The question was which biaxial strain in the (10-10) plane gave CdGeN2 (P3m1) a density of 6.371 g/cm³, within 0.010 g/cm³. It was answered with calculations using PBEsol in VASP. Calculations could be carried out only at 0, +1, +2 and +3 %.

A first calculation was made at 0 %. The result was 6.577 g/cm³. The current value was too high, and stretching a crystal usually lowers its density. Accordingly, +2 % was chosen as the next setting. Its run gave 6.443 g/cm³.

Following a straight line through the last two points, the target was expected at about +3.1 %. The next run, at +3 %, gave 6.369 g/cm³. The tolerance was met at this point, and the search ended.